**Selecting from crystals that contain tin by density**

The task is to find which of 15 crystals that contain tin has a density of 6.0 g/cm³, within 0.2 g/cm³. The density is calculated for one candidate at a time, with SevenNet-l3i5 in SevenNet 0.13.0. The table below lists the known mean atomic mass of each candidate.

```
candidate   structure  mean atomic mass (u)
Co2NiCuSn4       C2/m                 89.37
CuPd2Sn3         R-3c                105.42
GeSn4C3         P-43m                 72.94
HfSiGeSnO8       Imm2                 43.83
Sn2Pb2N3F3       Pmmm                 75.08
SiGeSnO6           P2                 35.05
SnClF          P4/nmm                 57.72
Si4Ge6SnPb       C222                 72.84
Cu4SiSnO8       F-43m                 37.78
ZrSnPb2O6      P4/mmm                 72.03
AuSn2Bi2         C222                170.47
Mg2Sn2SeS3         Cm                 57.65
MgZnSnO4         Imma                 38.91
HfSnO4           Cmmm                 60.20
Sn4TeSe3         Cmmm                104.92
```

The choice of candidates is guided by earlier results. For crystals that contain tin, those with a higher mean atomic mass mostly have a higher density. The first candidate is SiGeSnO6. Its density comes out as 3.3 g/cm³. This is below the target. The next crystal is Co2NiCuSn4, whose mean atomic mass of 89.37 u is higher. It gives 8.4 g/cm³. The straight line through the last two results points to a mean atomic mass of about 63.81 u. The next candidate is HfSnO4, at 60.20 u. Its value is 7.9 g/cm³. This is above the target. The next crystal is Cu4SiSnO8, whose mean atomic mass of 37.78 u is lower. It gives 5.9 g/cm³. This is within the tolerance. This crystal is the one sought.